It was to be found at which biaxial strain in the (001) plane the band gap of InP (zinc blende) comes to 0.910 eV, within 0.003 eV. For this, calculations were run with G0W0@PBE in VASP. Structural relaxation had been carried out beforehand with PBE. Calculations are restricted to the settings -0.5, 0, +0.5 and +1 %, and no others can be run.

A first run was made at +1 % and gave 0.778 eV. Since the first run already used an extreme setting and its value came out too low, the search could only continue in one direction. The next run was made at 0 %, which gave 0.901 eV. The direction was right but the step too short, so the search went on to −0.5 %, which gave 0.915 eV. The search ended without a suitable setting. The results for −0.5 % and 0 %, which are neighbours among the available settings, enclose the target of 0.910 eV, yet both lie outside the tolerance. −0.5 % comes closest, at 0.915 eV, and linear interpolation between the two gives about −0.32 % for the target.

All runs described above are listed below in the order in which they were made.

| strain (%) | band gap (eV) |
|---|---|
| 1 | 0.778 |
| 0 | 0.901 |
| −0.5 | 0.915 |